Among 12 crystals of space group I-42d, I looked for one with a lattice thermal conductivity at 300 K of 14.67 W/(m K) to within 0.80 W/(m K), running PBEsol in the unnamed code on one candidate after the other. Earlier calculations give the Debye temperature for every candidate, listed below.

```
candidate  elastic Debye temperature (K)
AgGaS2                            260.01
AlGaBi2                           187.20
GaAgSe2                           207.83
ZnBeS2                            482.84
In2AsP                            263.38
Hg2SeS                            154.69
InCuTe2                           199.66
CdSiAs2                           292.03
GaAgTe2                           187.48
CdPbP2                            228.51
CdSnAs2                           225.48
In2BiAs                           179.64
```

Earlier results for crystals of space group I-42d show that those with a higher Debye temperature mostly have a higher lattice thermal conductivity at 300 K. That guides the choice of the next candidate.

First up is AlGaBi2. Its lattice thermal conductivity at 300 K comes out at 13.71 W/(m K).

Since the value falls short, a candidate with a higher Debye temperature comes next. That is InCuTe2 (199.66 K), which gives 8.51 W/(m K).

This run on InCuTe2 did not follow the expected trend, so the Debye temperature is not the only thing that counts. The search continues. To bring the value up, the next candidate has a higher Debye temperature: In2AsP (263.38 K). The result is 34.12 W/(m K).

Linearly, the last two results point to a Debye temperature near 214.99 K. The next candidate is GaAgSe2, whose Debye temperature of 207.83 K is nearest, and it gives 1.28 W/(m K).

From the last two results, the linear estimate is a Debye temperature of about 230.48 K. Among those left, CdPbP2 is nearest with 228.51 K. It gives 14.99 W/(m K).

The value is acceptably close to 14.67 W/(m K), which makes this crystal the answer.